### Worked solution: a target maximum zone-centre phonon frequency without LO shift among crystals of two elements

Question: which of these 14 crystals of two elements reaches a maximum zone-centre phonon frequency without LO shift of 800 cm⁻¹, within 20 cm⁻¹? I answer it by calculating candidates one by one with AM05 in VASP 6.6.1. From earlier calculations, the candidates have the following volumes per atom.

```
candidate           volume per atom (Å³)
MgIn (P4/mmm)                      22.54
BSb (zinc blende)                  17.91
RuSi2 (fluorite)                   14.82
MgCu (CsCl type)                   15.18
YAs (rock salt)                    23.79
TiO2 (P4_2/mnm)                    10.40
CaCl2 (fluorite)                   24.84
AlNi (CsCl type)                   11.72
Si7Sn (P-43m)                      21.67
InN (wurtzite)                     15.52
B6P (R-3m)                          8.67
YP (rock salt)                     21.99
MgTe (wurtzite)                    33.82
Al3Co (Cu3Au type)                 13.30
```

Earlier results for crystals of two elements show that those with a larger volume per atom mostly have a lower maximum zone-centre phonon frequency without LO shift. I use this to choose the next candidate.

1. The first candidate is MgTe. Its maximum zone-centre phonon frequency without LO shift is 257 cm⁻¹.
2. The result is below the target. Next I try BSb, whose volume per atom is smaller (17.91 Å³), and obtain 600 cm⁻¹.
3. Too low. I move to a smaller volume per atom and choose AlNi (11.72 Å³), which gives 309 cm⁻¹.
4. With AlNi I went further from the target, contrary to the rule of thumb. The volume per atom alone does not decide the matter, and I go on. To bring the value up I need a smaller volume per atom, so I calculate B6P (8.67 Å³) and find 1060 cm⁻¹.
5. Linear estimate: a volume per atom of about 9.73 Å³. Among the remaining crystals TiO2 is closest, with 10.40 Å³, and I find 789 cm⁻¹.

With this I have found the crystal for the target of 800 cm⁻¹ after five runs.